The task: among 8 crystals that contain selenium, find a crystal with an effective hole mass of 0.7 mₑ, within 0.1 mₑ. GPAW with rSCAN calculates one candidate after another. We use crystal structures that r2SCAN relaxed beforehand.

The following table collects the band gap of the candidates, as earlier calculations give it.

```json
[
  {"candidate": "Al2GeSe", "structure": "I-42d", "band gap (eV)": 1.528},
  {"candidate": "Cs3AuSe", "structure": "P6_3/mmc", "band gap (eV)": 2.027},
  {"candidate": "Zn6TeSe3S2", "structure": "Pm", "band gap (eV)": 1.449},
  {"candidate": "Mg2ZnCdSe4", "structure": "Cm", "band gap (eV)": 1.961},
  {"candidate": "Zn7HgTe7Se", "structure": "Pm", "band gap (eV)": 0.982},
  {"candidate": "Al2CuAsSe2", "structure": "I-4m2", "band gap (eV)": 1.128},
  {"candidate": "Ga2CdSe4", "structure": "I-4", "band gap (eV)": 1.925},
  {"candidate": "TaCu3SeS3", "structure": "R3m", "band gap (eV)": 1.973}
]
```

Earlier results for crystals that contain selenium guide the search. In these crystals, the effective hole mass is mostly larger when the band gap is larger.

Starting with Ga2CdSe4, we find an effective hole mass of 0.4 mₑ. Since the value is too low, we choose Cs3AuSe, with a larger band gap of 2.027 eV. The calculation gives 3.1 mₑ. A linear estimate from the last two results points to a band gap near 1.936 eV. The closest remaining candidate is Mg2ZnCdSe4 (1.961 eV), which yields 0.4 mₑ. From a straight line through the last two results, the target corresponds to a band gap of about 1.968 eV. Of the crystals left, TaCu3SeS3 (1.973 eV) fits best and returns 0.8 mₑ. That matches the target of 0.7 mₑ, and the search stops after four runs.